Here we search 10 crystals of three elements for a minimum direct gap of 9.48 eV within 0.10 eV. We run GLLB-SC calculations in GPAW, one candidate after the other. The structures used here had already been relaxed with another method, PBE+D3(BJ). For every candidate we already know the mean atomic mass, as the following table shows.

```
candidate  structure  mean atomic mass (u)
ZrPCl           P3m1                    53
Zr2SeS3         P3m1                    60
Zr3HfSe8       P-3m1                    90
ZrHf2S6          R-3                    71
Ga4SeS3         P3m1                    57
HgPb2I6         P3m1                   153
Ca4AsI5       I4/mmm                    87
W2TeSe3         C2/m                   122
AlOF            Pmmn                    21
MoSeS            R3m                    69
```

For crystals of three elements, earlier results give a useful rule: the mean atomic mass and the minimum direct gap mostly move in opposite directions, so a higher mean atomic mass points to a smaller minimum direct gap. We let this guide the search.

The first candidate is Ga4SeS3, and its minimum direct gap comes out as 2.31 eV. Since we are below the target, we move to a lower mean atomic mass. The candidate is AlOF (21 u), and it gives 9.49 eV. That is within the tolerance, so this crystal is the one we wanted.